We look among 12 single layers for one with an electron affinity of 5.008 eV, within 0.050 eV. The electron affinity is calculated with LDA in GPAW 26.7.0, one candidate after another. These calculations start from structures relaxed with r2SCAN+D3(BJ), not with the method used for the properties themselves.

We begin from the band gap of the candidates, taken from earlier calculations and given in the table that follows.

```
candidate,band gap (eV)
Hg4TeSO8,2.20
SiP,1.73
ZrSe3,0.44
HgPbTe2,0.47
Zr2HfSe6,0.48
BiI3,2.45
NbS2Br2,1.64
SrBiS2F,0.74
BiBr3,2.86
Zr2Se3S,0.40
BiSbTe2Se,0.72
InS,1.69
```

The search is guided by a trend seen in earlier results for single layers, namely that those with a larger band gap mostly have a smaller electron affinity.

1. For Zr2Se3S, the first candidate, the calculation yields 5.497 eV.
2. The result lies above the target, and we therefore turn to a crystal with a larger band gap: NbS2Br2, whose band gap is 1.64 eV. It gives 4.120 eV.
3. A linear estimate based on the last two points places the target at a band gap of roughly 0.84 eV. We therefore calculate SrBiS2F, whose band gap of 0.74 eV is closest, and obtain 4.678 eV.
4. Since the value is too low, we choose ZrSe3, which has a smaller band gap of 0.44 eV. The calculation yields 4.993 eV.

This crystal therefore meets the target of 5.008 eV within the tolerance, and the search ends after four runs.